In this part I wanted to find out which of 13 crystals that contain gallium has a minimum direct gap of 1.281 eV, within 0.100 eV. I calculated the minimum direct gap for one candidate at a time with PBE in ABINIT 10.8.3. I started from earlier calculations of the volume per atom, which I collected for all candidates in this table:

\begin{tabular}{lr}
\hline
candidate & volume per atom (Å³) \\
\hline
GaIn3O6 (R3) & 12.385 \\
GaInN2 (Pmn2\_1) & 13.792 \\
Ga3InO6 (Cm) & 11.905 \\
ScGaCu2O4 (P-3m1) & 12.208 \\
GaAs (wurtzite) & 23.760 \\
Al3GaO6 (Cm) & 9.989 \\
Al5GaSb6 (P3m1) & 30.111 \\
GaN (rock salt) & 9.744 \\
GaAlAs2 (P3m1) & 23.605 \\
Al5GaN6 (R3) & 10.836 \\
Ga2O3 (R3m) & 10.662 \\
YGa4InN6 (Cm) & 13.324 \\
Y2GaInO6 (P-6m2) & 13.653 \\
\hline
\end{tabular}

I chose the next candidate based on earlier results for crystals that contain gallium, where a larger volume per atom usually comes with a smaller minimum direct gap. The first candidate I calculated was Ga3InO6, and its minimum direct gap came out as 1.674 eV. To bring the result down, I went to GaInN2, which has a larger volume per atom (13.792 Å³). Its result was 0.349 eV. I drew a straight line through my last two results, which reaches the target at a volume per atom of roughly 12.465 Å³. I therefore chose GaIn3O6, whose volume per atom is 12.385 Å³, and got 1.284 eV. This crystal is the one I was looking for, so the search ended there.